The aim is to find the biaxial strain in the (001) plane that brings the minimum direct gap of AlGa2SbAs2 (Cm) to 0.63 eV, within 0.01 eV. Each run is an SCAN calculation in VASP 6.6.1. Before these calculations, all structures were relaxed with r2SCAN. For reference, the available settings are -2, -1, 0, +1 and +2 %, and no others.

The first run, at -2 %, gives 0.81 eV. A value above the target at the outermost setting leaves settings on one side only. The next, 0 %, yields 0.74 eV. A linear estimate based on the two most recent runs points to about +3.1 %. Running at the nearest setting, +2 %, gives 0.63 eV. The value is now close enough to 0.63 eV, and the search ends after three runs.